Screening films that contain selenium by minimum direct gap

The question was which of 11 films that contain selenium has a minimum direct gap of 2.095 eV, to within 0.080 eV. I calculated the minimum direct gap for one candidate at a time with PBE in Quantum ESPRESSO 7.5. The candidates' mean nearest-neighbour distances, from calculations done earlier, are set out in this table:

```
candidate,crystal structure,film,mean nearest-neighbour distance (Å)
Zn3Se2S(11-20),P3m1,6.0 Å,2.3671
Hg5Te2Se2S(11-20),R3m,6.8 Å,2.6615
HgSe(110),zinc blende,11.1 Å,2.6589
Si2SeO3(001),–,"7 Å, Se at the surface",1.6997
Cd6Te5Se(10-10),P31m,13.9 Å,2.7736
Zn3TeSeS(010),Cm,8.2 Å,2.3890
Na2Se(110),antifluorite,9.7 Å,2.8979
Ca2Zn2SeS3(11-20),P3m1,8.3 Å,2.4598
GeSnSe2(110),Cmc2_1,8.3 Å,2.6321
CdSe(110),zinc blende,6.6 Å,2.6339
PbSe(110),rock salt,11.0 Å,2.9847
```

Earlier results for films that contain selenium show that those with a larger mean nearest-neighbour distance mostly have a smaller minimum direct gap, and I used that to guide the choice.

First up was Hg5Te2Se2S(11-20), at 0.678 eV. The value falls short, which calls for a smaller mean nearest-neighbour distance. Zn3Se2S(11-20), with 2.3671 Å, gave 2.062 eV. This crystal fits the target, so no further candidates needed checking.